### Dependence of the volume per atom of Ti2NbVO8 (Pmmm) on the biaxial strain in the (100) plane

The question here is which biaxial strain in the (100) plane gives Ti2NbVO8 (Pmmm) a volume per atom of 11.03 Å³, within 0.03 Å³. It is answered by a series of SevenNet-0 calculations in SevenNet. Calculations are available only at the settings -2, -1, 0, +1 and +2 %.

A first calculation at 0 % gives a value of 11.14 Å³.
It is established that stretching a crystal usually gives it more volume. Since the value so far is too high, the search moved to -1 %, where the calculation gave 11.02 Å³.
This is close enough to the target of 11.03 Å³, and the search stops.